### Tuning the lattice parameter c of Al2CoNi (P4/mmm) by pressure

We look for the pressure at which the lattice parameter c of Al2CoNi (P4/mmm) reaches 5.767 Å, within 0.003 Å, using rSCAN in VASP. Any run has to use one of 0, 1.5, 3, 4.5 and 6 GPa.

We start at 0 GPa and obtain 5.781 Å. It is known that pressure usually shortens the lattice parameters. As the current value is too high, the search moves to 3 GPa and obtains 5.754 Å. The linear estimate from the last two runs is about 1.6 GPa. At 1.5 GPa, the nearest setting available, the result is 5.768 Å. Since this falls within the tolerance, no further run is needed.